# Working out the number of layers needed for a given band gap in BN (P-6m2)

We used GPAW 26.7.0 with LDA to work out which number of layers gave BN (P-6m2) a band gap of 4.620 eV, allowing 0.020 eV either way. Only the settings 1, 2, 3 and 4 layers are admissible for the calculations.

To begin with we ran at 4 layers, and the result was 4.205 eV.
That first run, at the outermost setting, gave a value that was too low. Nothing lay past it, so we went the other way to 3 layers, and the result was 4.279 eV.
The direction was right, but we had not gone far enough. We continued to 2 layers, which came out at 4.329 eV.
The last change helped but fell short, so the next run went further, at 1 layer, and gave 4.615 eV.
That was within the tolerance, so we stopped there.